## Adjustment of the density of GaN (wurtzite) through the strain along [0001] under uniaxial stress

For GaN (wurtzite), the strain along [0001] under uniaxial stress is sought at which a density of 6.071 g/cm³ is obtained, with a tolerance of 0.006 g/cm³. All runs were carried out with PBEsol in Quantum ESPRESSO 7.5. The settings accessible to the calculations are restricted to -1.6, -0.8, 0, +0.8 and +1.6 %.

The first calculation, at 0 %, gives 6.112 g/cm³. The last value was found to be too high. This points to the side of +1.6 %, because stretching a crystal usually lowers its density, and a value of 6.051 g/cm³ was obtained with that setting.

The last two runs define a straight line that meets the target near +1.08 %. The closest setting that can be used is +0.8 %, which gives 6.082 g/cm³. No setting was found within the tolerance. The target, 6.071 g/cm³, falls between the values for the neighbouring settings +0.8 % and +1.6 %, of which +0.8 % comes closest with 6.082 g/cm³. A straight line between them gives the target at approximately +1.08 %.